Setting the strain along [001] under uniaxial stress to match a wanted volume per atom for TaNbO5 (Pmm2)

Goal of this workflow: a volume per atom of 14.13 Å³ (within 0.02 Å³) for TaNbO5 (Pmm2), reached by adjusting the strain along [001] under uniaxial stress. Each run is a PBE calculation in VASP. The set of settings that can be run is fixed to -3, -2, -1 and 0 %.

At 0 %, the first calculation comes out at 14.22 Å³. The result so far is too high. Since stretching a crystal usually gives it more volume, the next run moves to -2 %, which gives 14.03 Å³. Going by a straight line through the two latest results, the target should be at roughly -0.9 %. So we take -1 %, the nearest available, and obtain 14.12 Å³. The result falls within the tolerance, which completes the search.